Finding a target effective hole mass among crystals of two elements

Goal: an effective hole mass of 1.73 mₑ, to within 0.10 mₑ. The candidates are 11 crystals of two elements. rev-vdW-DF2 calculations in CP2K are run for one at a time.

The band gap of every candidate is known from earlier calculations. Here they are.

```
candidate,structure,band gap (eV)
HfS2,P4_2/nmc,0.7
MoTe2,P6_3/mmc,0.7
InCl,I4/mmm,1.6
V2O5,P2_1/m,1.5
SiSe2,C222_1,1.7
InP,zinc blende,0.3
HfO2,I4_1/amd,4.4
WS2,R3m,1.0
SiGe2,I-4m2,0.5
GeO2,P4_12_12,3.2
RbI,rock salt,3.6
```

For crystals of two elements, earlier results help. When the band gap is larger, the effective hole mass is mostly larger as well. The choice follows this trend.

1. We start with WS2. The result is 0.66 mₑ.
2. Too low. We move to a larger band gap and pick GeO2 (3.2 eV). The result is 2.53 mₑ.
3. Above target, so the search turns to a smaller band gap. SiSe2 has 1.7 eV and gives 1.71 mₑ.

This is within the tolerance. It is the crystal we were looking for.